**Search over biaxial strain in the (0001) plane for a given mean nearest-neighbour distance of Al4TeSe2S (P3m1)**

For Al4TeSe2S (P3m1), the biaxial strain in the (0001) plane is sought at which the mean nearest-neighbour distance equals 2.4793 Å within 0.0010 Å. The search uses PBE+D3(BJ) as implemented in VASP. Calculations can be run only at the following settings: -1.5, -0.75, 0, +0.75 and +1.5 %.

Run one is made at 0 % and gives 2.4720 Å. It is known that stretching a crystal usually moves its atoms apart. With the present value too low, the search therefore moves to +1.5 %, which returns 2.4860 Å. The last two points, joined by a straight line, meet the target at around +0.78 %. Taking the nearest available setting, +0.75 %, the result is 2.4789 Å. With this the target of 2.4793 Å is met to within tolerance, and no further runs are needed.